Which of these 11 crystals of four elements has a shear modulus of 29.16 GPa, within 6.00 GPa? We find out by calculating one candidate after another with PET-MAD-S 1.6 in UPET.

For every candidate, the mean nearest-neighbour distance is available from earlier calculations. They are listed below.

```
candidate   structure  mean nearest-neighbour distance (Å)
Hf3TiAl2C2       P3m1                               2.3943
TaNbCu6Te8      P-42m                               2.6109
PdPtPbSb         P3m1                               2.7585
Mg2Cd4Te5S         Cm                               2.6910
AgRu5WMo         Amm2                               2.6649
CuPdIr2B2          Cc                               2.1330
Ti2VCN2          Imm2                               2.0899
AlInBiP          Pmm2                               2.5526
TaNbVC3         P-3m1                               2.1721
AuPdSnSb         P3m1                               2.7609
Nb2WCN2            C2                               2.2098
```

The choice is guided by earlier results for crystals of four elements, in which a larger mean nearest-neighbour distance mostly meant a lower shear modulus.

First candidate: Hf3TiAl2C2. Its shear modulus comes out at 113.35 GPa. Above target. Next is PdPtPbSb, with a larger mean nearest-neighbour distance of 2.7585 Å. Result: 28.43 GPa. This is the crystal that was sought, with a value matching 29.16 GPa.